Matching a wanted band gap within a set of crystals that contain boron

We search among 13 crystals that contain boron for one with a band gap of 3.811 eV. A difference of 0.200 eV is allowed. Each candidate is calculated in turn with WC in SIESTA. Before these calculations, all structures had been relaxed with r2SCAN. Each candidate's mean atomic mass is known in advance. It is listed below.

```
candidate     structure  mean atomic mass (u)
Sc5BN6             P3m1                  26.6
Al2BN3             P3m1                  17.8
FeB2               Pnma                  25.8
In2B2AsP3           R3m                  52.4
BaAlBO3F2         P-62c                  32.6
InB5Sb4N2          P3m1                  57.0
Al2InB3As6           Cm                  54.2
InB5Sb4As2         P3m1                  67.1
Ga2BP3            I-4m2                  40.5
Al2InB3SbAs5         Cm                  58.1
AlB3As2P2           R3m                  33.9
Al2InB3Sb6           Cm                  77.6
InB5Sb4P2          P3m1                  59.8
```

Earlier results for crystals that contain boron show a pattern. Those with a higher mean atomic mass mostly have a smaller band gap. We use this to choose the next candidate. We start with InB5Sb4P2. The result is 0.000 eV. The value is below the target. Next comes FeB2, whose mean atomic mass is lower at 25.8 u. The result is 0.449 eV. This is too low. So we pick a crystal with a lower mean atomic mass: Al2BN3, with 17.8 u. It gives 4.354 eV. The search is over, and it found nothing. By the results and the search rule, the mean atomic mass of the wanted crystal should be between 17.8 u and 25.8 u. No untried candidate has a value there. The best result was that of Al2BN3, which gave 4.354 eV.